The aim was a lattice parameter c of 7.9794 Å for Si5SnN8 (Pm), within 0.0200 Å, by adjusting the share of Si replaced by Ge. All runs were HSE06 calculations in the unnamed plane-wave code. The calculations can only be run at 0, 40, 60, 80 and 100 %.

At 100 %, the starting point, the result was 8.1910 Å.

The first run used a setting at one end of the range, and its result was too high. That leaves only the settings on one side, so I tried 60 % next, which gave 8.0468 Å.

A linear estimate from the last two points puts the target at roughly 41 %, so the next run was at 40 %, the closest available setting, giving 7.9703 Å.

That falls within the tolerance, so no further runs were needed.